Out of 13 films with (10-10) faces, we look for a crystal whose ionisation energy comes to 7.361 eV, allowing 0.100 eV. Its ionisation energy is computed candidate by candidate with HSE06@PBE in GPAW 26.7.0. It should be kept in mind that the geometries come from a prior relaxation with PBE.

The band gap of every candidate is already known from earlier calculations, as the following table shows.

| candidate | crystal structure | film | band gap (eV) |
|---|---|---|---|
| LuF3(10-10) | P-3m1 | 6.7 Å | 9.54 |
| Mg2Zn3SnSe3S3(10-10) | P31m | 18.1 Å | 1.93 |
| CsInI2(10-10) | P-3m1 | 9.0 Å | 3.24 |
| In2SbAs(10-10) | – | 8 Å, Sb at the surface | 0.74 |
| Na2LiF3(10-10) | P-3m1 | 8.2 Å | 7.25 |
| Zn2SeS(10-10) | P6_3mc | 10.3 Å | 2.58 |
| ZnSe(10-10) | wurtzite | 7.0 Å | 2.75 |
| ZnS(10-10) | P6_3mc | 7.8 Å | 1.99 |
| GaIn5P6(10-10) | P31m | 12.5 Å | 1.80 |
| Cs2BrCl(10-10) | R-3m | 8.9 Å | 4.31 |
| Pb6SeS5(10-10) | P-3m1 | 3.7 Å | 1.56 |
| MgS(10-10) | P6_3mc | 10.5 Å | 1.36 |
| HgTe(10-10) | P3_121 | 14.9 Å | 1.40 |

For films with (10-10) faces, earlier results suggest that the band gap and the ionisation energy tend to rise together: a larger band gap mostly comes with a higher ionisation energy. This guides the choice of candidates.

Taking CsInI2(10-10) first, we obtain 5.648 eV. Because the last value is too low, the next candidate should have a larger band gap. Na2LiF3(10-10), at 7.25 eV, is chosen and yields 8.664 eV. Because the last value is too high, the next candidate should have a smaller band gap. Cs2BrCl(10-10), at 4.31 eV, is chosen and yields 6.066 eV. At this point the search comes to an end without finding the crystal it was after. Both the guiding rule and the earlier results indicate a band gap between 4.31 eV and 7.25 eV, but among the candidates not yet tried there is none whose band gap lies between these bounds. The closest of the computed values was that of Cs2BrCl(10-10), namely 6.066 eV.